## Adjusting the biaxial strain in the (0001) plane to reach a required density of Cu5Au3Sb8 (P-3m1)

For Cu5Au3Sb8 (P-3m1), the biaxial strain in the (0001) plane is sought at which the density comes to 9.530 g/cm³ (within 0.020 g/cm³). Calculations with r2SCAN in VASP were used for this. Calculations can be carried out at -2, -1, 0, +1 and +2 % only.

A first calculation was made at 0 %, giving 9.352 g/cm³.

The value so far is too low. Since stretching a crystal usually lowers its density, the next run uses -2 %, which gives 9.534 g/cm³.

The result is close enough to the target of 9.530 g/cm³, and two runs were needed in total.

An interpolation between the calculated points places exactly 9.530 g/cm³ at roughly -1.96 %.